# A search of crystals of space group C2/m for a specified effective electron mass

We sought, among 12 crystals of space group C2/m, a crystal with an effective electron mass of 0.492 mₑ to within 0.020 mₑ. Candidates were calculated one after another with LDA using VASP. The minimum direct gap of each candidate, known from earlier calculations, is listed in the following table.

```
candidate   minimum direct gap (eV)
ZnSnO3                         0.95
CdSnO3                         0.55
Sc3Ga2N5                       1.36
ScAlN2                         1.58
Ti3SnO8                        1.63
YScInN3                        0.94
ScInCu2O4                      1.39
ZrSiGe2O8                      2.42
Zr2SiGeO8                      1.29
ZrHf3O8                        3.70
Sc3GaIn2N6                     0.80
La2AlBiO6                      2.91
```

For crystals of space group C2/m, earlier results indicate that the effective electron mass is mostly larger where the minimum direct gap is larger. The search made use of this relation.

1. The calculation for ScAlN2, taken first, gives 0.516 mₑ.
2. To lower the result, we selected a crystal with a smaller minimum direct gap: ScInCu2O4, at 1.39 eV. Its calculation yields 0.502 mₑ.

This agrees with the target of 0.492 mₑ within the tolerance, so this crystal is the one sought, identified after two runs.